The aim of this experiment is to find the strain along [001] under uniaxial stress at which InTe (I4/mcm) has a reflectance at 589 nm of 40.18 %, with a tolerance of 0.08 %. The runs use r2SCAN (shifted to the HSE06 gap) in VASP. Within this protocol, a run can be made at each of 0, +0.8, +1.6 and +2.4 %, and at no setting outside this list.

Starting at +1.6 %, the result is 39.68 %. The value is too low so far. To learn how it responds, the next run is at 0 %, giving 40.74 %.

A linear estimate from the last two points puts the target near +0.85 %, so the run is made at +0.8 %, the closest setting available, and gives 40.20 %. With this the target of 40.18 % is met within the tolerance, and the search is complete.